### Finding the biaxial strain in its plane that gives W2Mo2Te7S (single layer) a chosen film height

Our target is a film height of 10.442 Å for W2Mo2Te7S (single layer), with a tolerance of 0.010 Å. The setting we vary is the biaxial strain in its plane, and each run uses PBE+D3(BJ) in VASP. Calculations are available only at the following settings: 0, +0.75, +1.5 and +2.25 %.

A first run at 0 % yields 10.707 Å.

With the first result too high and the first setting already at the edge of the range, there is only one direction left to search. Running +0.75 % next gives 10.605 Å.

Fitting a straight line to the last two runs places the target at about +1.95 %. We take +2.25 %, the nearest available setting, which yields 10.438 Å.

The result is within the tolerance, which ends the search.